**Finding the strain along [0001] under uniaxial stress that gives GaIn3P4 (R3m) a chosen mean nearest-neighbour distance**

For GaIn3P4 (R3m), which strain along [0001] under uniaxial stress gives a mean nearest-neighbour distance of 2.4999 Å, within 0.0009 Å? We answer this with calculations in UPET, using PET-OMat-S. The choice of settings is limited to -1, 0, +1 and +2 %, and no further values can be calculated.

The first run, at +1 %, gives 2.5076 Å. The current value is too high. It is known that stretching a crystal usually moves its atoms apart, so the appropriate next step is -1 %, for which the value is 2.4979 Å. The results at -1 % and +1 % bracket the target. The next run is therefore at 0 %, between them, and yields 2.5025 Å. No available setting meets the tolerance. The neighbouring settings -1 % and 0 % give results on either side of 2.4999 Å, and the closest is -1 %, at 2.4979 Å. Interpolating linearly between them, the target would be reached at roughly -0.6 %.